Using GPAW 26.7.0 with r2SCAN, we determined which pressure brings the minimum direct gap of Pb2TeSe (R-3m) to 0.66 eV, allowing a deviation of 0.01 eV. The crystal structures had previously been relaxed with PBEsol. Runs are available at 0, 0.5, 1 and 2 GPa and at no other settings.

A calculation at 0 GPa gives a value of 0.72 eV.

Since the first run was made at an extreme setting and the value obtained was too high, the remaining settings all lie on one side. Of these, 1 GPa is the next, and it gives 0.66 eV. This lies within the tolerance, and the search ends here.